Target: a minimum direct gap of 1.492 eV, within 0.050 eV, among 9 crystals that contain arsenic. Each candidate is calculated in turn with HSE03 in VASP. The crystal structures were relaxed beforehand with r2SCAN. For all candidates, the mean atomic mass is known beforehand:

```
candidate    structure  mean atomic mass (u)
AlGa2As3          P3m1                    65
Ga6As5P           P3m1                    69
Al3In2As3P2        R3m                    60
Al6As5P           P3m1                    47
In6As5P           P3m1                    91
AlGa2InAs4          Cm                    73
AlGaIn2As4         R3m                    78
Al5As4P           Imm2                    47
AlTlAsP            R3m                    84
```

For crystals that contain arsenic, earlier results show that a higher mean atomic mass mostly goes with a smaller minimum direct gap, and the choice of candidates follows this. First, Al6As5P is calculated: 2.358 eV. Too high, so we move to a higher mean atomic mass: Ga6As5P, with 69 u, gives 1.279 eV. The last two results, joined by a straight line, point to a mean atomic mass of about 65 u. The nearest candidate left is AlGa2As3 (65 u), which gives 1.486 eV. The search ends with AlGa2As3, whose value of 1.486 eV meets the target, after three runs.